The question here is which of 9 single layers has an electron affinity of 5.04 eV, within 0.20 eV. The electron affinity is calculated with r2SCAN in VASP, one candidate at a time. Earlier calculations give the band gap for every candidate, as shown in the following table.

\begin{tabular}{lr}
\hline
candidate & band gap (eV) \\
\hline
Zr2Hf2Te3Se4S & 0.30 \\
Pb3Bi5SbTe12 & 1.26 \\
RbF & 5.54 \\
Ga8Se5S3 & 2.57 \\
AlBN2 & 3.90 \\
K2O & 0.74 \\
ZrHfO4 & 5.03 \\
Hf3TeSeS4 & 1.17 \\
TaIBrO & 1.28 \\
\hline
\end{tabular}

In earlier results for single layers, the electron affinity was mostly smaller when the band gap was larger. The next candidate is chosen with this in mind. The first candidate is TaIBrO, whose electron affinity comes out at 4.05 eV. Too low. Moving to a smaller band gap, the search takes Zr2Hf2Te3Se4S, at 0.30 eV, which returns 4.98 eV. This crystal is the one the search was for. It took two runs to find it.